Here the task is to tune the biaxial strain in the (010) plane until the volume per atom of AlNi2As (Pmc2_1) is 13.403 Å³, within 0.010 Å³. The runs are done with PET-OMat-S in UPET 0.3.1. The settings you can choose from are -3, -2, -1 and 0 %, and nothing in between can be run.

Starting at 0 %, we obtain 13.481 Å³. So far the value is too high. Since stretching a crystal usually gives it more volume, the next run uses −2 %, which gives 13.319 Å³. The linear estimate from the last two runs is about −1.0 %. Of the available settings, −1 % is nearest. It gives 13.398 Å³. This lies within the tolerance of the target, so no further runs are needed.